Which of 11 crystals of four elements has a minimum direct gap of 2.0 eV (tolerance 0.2 eV)? Candidates are evaluated sequentially with LDA in Quantum ESPRESSO 7.5.

Earlier calculations give the formation energy of each candidate:

```
candidate   structure  formation energy (eV/atom)
Sc2AlInN4        P2/m                     -1.4571
In2Cd3SiO8         Cm                     -1.6613
NaTaSO2        P4/mmm                     -2.2900
BaZr2PbO6        Cmmm                     -3.2239
La2MgHfO6         R-3                     -3.7128
LaScAl2O6         R32                     -3.6078
ZnCdHgS3         P3m1                     -0.5706
Ba2TiSnO6      P4/mmm                     -3.0411
K2CdSe2O6        R-3m                     -1.5308
Sc3GaIn2N6       C2/m                     -1.1509
Al2InSb2As      I-4m2                     -0.1881
```

For crystals of four elements, a smaller minimum direct gap is mostly found together with a higher formation energy, according to earlier results. Candidates are chosen accordingly.

The first candidate, La2MgHfO6, gives a minimum direct gap of 4.6 eV. The next candidate, In2Cd3SiO8, has a higher formation energy of -1.6613 eV/atom, chosen because the last result was too high. Its result is 0.3 eV. A linear estimate in formation energy gives about -2.4724 eV/atom. The best match left is NaTaSO2 (-2.2900 eV/atom), with 1.3 eV. A straight line through the last two results places the target at a formation energy of about -2.7301 eV/atom. The closest remaining candidate is Ba2TiSnO6 (-3.0411 eV/atom), which gives 2.1 eV. As this result lies within tolerance of the target value, this crystal is the one sought.